# Matching a set maximum atomic spin moment across crystals that contain manganese

The search covers 9 crystals that contain manganese. Its aim is a maximum atomic spin moment of 0.5 μB, within 0.1 μB. Each step is one calculation with PBEsol in the unnamed code. Earlier calculations provide the mean nearest-neighbour distance for all candidates. The table gives them.

| candidate | structure | mean nearest-neighbour distance (Å) |
|---|---|---|
| Mn3Ni2Pt | Pmma | 2.51 |
| Mn3Al | P6_3/mmc | 2.45 |
| Mn3Ga | P6_3/mmc | 2.45 |
| MnGa4 | Im-3m | 2.39 |
| MnFe3 | P4/mmm | 2.41 |
| SrMnBi2 | I4/mmm | 3.05 |
| MnS | rock salt | 2.48 |
| MnB | Cmcm | 1.97 |
| Mn3Sn | P6_3/mmc | 2.49 |

Earlier results for crystals that contain manganese show a trend. Those with a larger mean nearest-neighbour distance mostly have a larger maximum atomic spin moment. This guides the choice of candidate.

Candidate one is Mn3Sn. The calculated value is 1.6 μB. The target is lower. Hence MnGa4 is tried, whose mean nearest-neighbour distance is smaller at 2.39 Å. Its value is 0.6 μB. This result meets the target of 0.5 μB. The search ends with this crystal.